Matching a wanted minimum direct gap within crystals of two elements

To find which of 16 crystals of two elements reaches a minimum direct gap of 5.93 eV within 0.20 eV, the candidates are calculated in turn with G0W0@PBEsol in VASP. Before these calculations, the structures had been relaxed with a different method, PBEsol.

For all candidates, the mean atomic mass is available before the search begins. The values are as follows.

| candidate | mean atomic mass (u) |
|---|---|
| CuI (zinc blende) | 95.2 |
| GeC (P6_3mc) | 42.3 |
| MgS (rock salt) | 28.2 |
| ZnSe (zinc blende) | 72.2 |
| ZnO (rock salt) | 40.7 |
| NaI (rock salt) | 74.9 |
| CdSe (zinc blende) | 95.7 |
| BaO (rock salt) | 76.7 |
| AlF3 (R-3c) | 21.0 |
| InS (Pnnm) | 73.4 |
| KBr (rock salt) | 59.5 |
| GaP (zinc blende) | 50.3 |
| InP (wurtzite) | 72.9 |
| BaSe2 (I4/mmm) | 98.4 |
| GeO2 (P3_221) | 34.9 |
| MgO (P6_3/mmc) | 20.2 |

In earlier results for crystals of two elements, the minimum direct gap mostly falls as the mean atomic mass rises, so that a higher mean atomic mass goes with a smaller minimum direct gap. The candidates are chosen accordingly.

For the first candidate, InS, the calculation gives 2.18 eV. The last result falls short of the target, so GeC is calculated next, with a lower mean atomic mass of 42.3 u. It gives 4.17 eV. To bring the value up, the next candidate should have a lower mean atomic mass. The choice is AlF3, at 21.0 u, which gives 12.49 eV. By a straight line through the two latest results, the target lies near a mean atomic mass of 37.8 u. So next is GeO2, at 34.9 u: 6.02 eV. The search is complete after four runs, because this crystal matches the target within the tolerance.